In this example we ask which of 14 crystals of space group P4/mmm has a mean nearest-neighbour distance of 2.6441 Å, within 0.0200 Å. The mean nearest-neighbour distance is calculated for one candidate at a time, using PBE in GPAW. Before we begin, we collect the known values of mean atomic mass for all candidates in a table.

```
candidate,mean atomic mass (u)
Sr3ZrTi2O9,40
Mo2SiN,58
SrFeC2N,36
LaGa6Pd,83
TiNbAl2Co4,54
Sr2HfTiO6,50
Co7Cu,60
Mn2ZnCd,72
TiRuPb2O6,66
TaNbC2,74
Ba2ZrHfO6,64
Sr2TiRuO6,42
NiPd,83
KTi2BiO6,44
```

For crystals of space group P4/mmm, earlier results suggest a simple rule: where the mean atomic mass is higher, the mean nearest-neighbour distance is mostly larger as well. We let this rule guide the search.

Our starting candidate is TaNbC2, whose mean nearest-neighbour distance is found to be 2.2322 Å.

We are below the target, so we look for a higher mean atomic mass. The choice falls on LaGa6Pd, with 83 u, which gives 2.6558 Å.

With this result we have found the crystal we were looking for, and no further candidates need to be examined.